## Search over biaxial strain in the (110) plane for a given volume per atom in HgTe (zinc blende)

At which biaxial strain in the (110) plane does the volume per atom of HgTe (zinc blende) reach 35.808 Å³, within 0.030 Å³? This is answered with PBEsol calculations in SIESTA. Calculations can be carried out only at the following settings: 0, +0.5, +1 and +1.5 %.

A first run at 0 % yields 35.464 Å³. Physically, stretching a crystal usually gives it more volume. The value so far being too low, the next run uses +1 % and produces 35.806 Å³. Here the result falls within the tolerance, which concludes the search.